The ionisation energy of Sb2Te2Se (single layer) depends on the biaxial strain in its plane. Which biaxial strain in its plane gives 4.992 eV, within 0.008 eV? PBEsol calculations in GPAW 26.7.0 are used to find out. Runs are available only at -0.5, 0, +0.5 and +1 %.

The search starts at 0 %. The result is 4.938 eV.

The result is too low. One point does not give a direction. So the next run is at +1 %, giving 5.028 eV.

The last two runs, joined by a straight line, point to about +0.60 %. The closest available setting is +0.5 %, which gives 4.996 eV.

This meets the target of 4.992 eV. No further runs.